This example searches 14 crystals of two elements for a mean nearest-neighbour distance of 2.319 Å, within 0.040 Å. Using VASP 6.6.1 with optB86b-vdW, we calculate the candidates one by one. We start from the mean atomic mass, which is known for all candidates. It is listed here:

| candidate | mean atomic mass (u) |
|---|---|
| AlP (zinc blende) | 29 |
| AlW (Cmme) | 105 |
| NiTe (R3m) | 93 |
| ReGe2 (I4/mmm) | 110 |
| GaPb (I-4m2) | 138 |
| TiRh7 (Fm-3m) | 96 |
| NiCu (P4/mmm) | 61 |
| AlCu (P3m1) | 45 |
| TiAl (WC type) | 37 |
| ZrTa (P-3m1) | 136 |
| WSe2 (P6_3/mmc) | 114 |
| V3W5 (Im-3m) | 134 |
| SiC2 (P-3m1) | 17 |
| Cr3B4 (Immm) | 28 |

For crystals of two elements, a higher mean atomic mass has mostly gone together with a larger mean nearest-neighbour distance in earlier results. We use this to decide which candidate to try.

We begin with AlP. Its mean nearest-neighbour distance comes out as 2.377 Å.

This is above the target. A lower mean atomic mass should help. SiC2 has a mean atomic mass of 17 u, and its result is 1.640 Å.

Joining the last two results with a straight line points to a mean atomic mass near 28 u. The closest remaining candidate is Cr3B4, at 28 u, which yields 1.924 Å.

After three runs, it is worth taking stock. The rule behind the search, together with the values computed so far, places the wanted mean atomic mass between 28 u and 29 u. None of the candidates left to try has a value in that interval, so the search stops at this point. Of the crystals computed, AlP came closest, at 2.377 Å.